The aim is to find, among 13 crystals that contain antimony, one with a band gap of 0.371 eV within 0.050 eV. Candidates are calculated one by one using r2SCAN in VASP 6.6.1.

For all candidates, the mean atomic mass is available in advance:

```json
[
  {"candidate": "TaNb3Sb2As2", "structure": "Cm", "mean atomic mass (u)": 106.63},
  {"candidate": "InBiSb", "structure": "P6_3/mmc", "mean atomic mass (u)": 148.52},
  {"candidate": "Al4SbAsP2", "structure": "R3m", "mean atomic mass (u)": 45.82},
  {"candidate": "Al2GaIn5Sb2N6", "structure": "Pm", "mean atomic mass (u)": 64.08},
  {"candidate": "Zn2Pb2SbAsP2", "structure": "P1", "mean atomic mass (u)": 100.47},
  {"candidate": "AlGa3Sb3N", "structure": "Pmm2", "mean atomic mass (u)": 76.93},
  {"candidate": "GaIn3Sb3As", "structure": "Amm2", "mean atomic mass (u)": 106.80},
  {"candidate": "Ga6SbAs2P3", "structure": "Cm", "mean atomic mass (u)": 65.24},
  {"candidate": "Al2InSb3", "structure": "Cm", "mean atomic mass (u)": 89.01},
  {"candidate": "Al3Ga4InSb8", "structure": "R3m", "mean atomic mass (u)": 90.55},
  {"candidate": "CaLiSb", "structure": "P4/nmm", "mean atomic mass (u)": 56.26},
  {"candidate": "Al8In2Sb4AsP5", "structure": "Cm", "mean atomic mass (u)": 58.12},
  {"candidate": "Al2In6Sb2As5P", "structure": "Imm2", "mean atomic mass (u)": 87.00}
]
```

In earlier results for crystals that contain antimony, crystals whose mean atomic mass is higher mostly have a band gap that is smaller. This trend steers the search.

The calculation for Ga6SbAs2P3, the first candidate, yields a band gap of 0.767 eV.

Since the value is too high, Al2InSb3 is tried next because of its higher mean atomic mass of 89.01 u. Its result is 1.155 eV.

The rule of thumb fails for Al2InSb3, whose result lies further from the target. The mean atomic mass alone does not decide the outcome, and the search carries on. Since the value is too high, GaIn3Sb3As is tried next because of its higher mean atomic mass of 106.80 u. Its result is 0.000 eV.

Drawing a straight line through the two most recent results points to a mean atomic mass near 101.09 u. We therefore try Zn2Pb2SbAsP2 (100.47 u) and obtain 0.000 eV.

The last result is short of the target, so the search moves to Al3Ga4InSb8, which has a lower mean atomic mass (90.55 u). It returns 0.382 eV.

As this falls within the tolerance, the search ends with this crystal after five runs.